### Tuning the formation energy of AlIn3O6 (R3) by share of In replaced by Ga

The target is a formation energy of -1.97 eV/atom for AlIn3O6 (R3), with a tolerance of 0.01 eV/atom. We vary the share of In replaced by Ga and compute each setting with AM05 in SIESTA 5.4.2. We restrict the calculations to the settings 0, 33.3, 66.7 and 100 %, since the setup admits no others.

At 66.7 %, the first calculation yields -2.04 eV/atom. Too low. A single run gives no direction, so we add a run at 100 %, which yields -2.15 eV/atom. Drawing a straight line through the last two results, we expect the target at about 46 %. The run at 33.3 %, the nearest setting, yields -1.97 eV/atom. This lies within the tolerance, and the search ends after three runs.

All runs from this protocol appear below, in the order we carry them out.

```json
[
  {"share replaced (%)": 66.7, "formation energy (eV/atom)": -2.04},
  {"share replaced (%)": 100, "formation energy (eV/atom)": -2.15},
  {"share replaced (%)": 33.3, "formation energy (eV/atom)": -1.97}
]
```